The aim is to find the strain along [11-20] under uniaxial stress at which the density of MoSeS (R3m) comes to 5.98 g/cm³, within 0.01 g/cm³. Calculations with rev-vdW-DF2 in CP2K 2026.2 are used for this. The runs are restricted to the settings -2, -1, 0, +1 and +2 %. Intermediate values cannot be computed.

A first run is made at 0 %. It gives 5.92 g/cm³. The value obtained is too low. Physically, stretching a crystal usually lowers its density. The search accordingly proceeds to -2 %, with a result of 5.98 g/cm³. This value meets the tolerance, and no further runs are needed.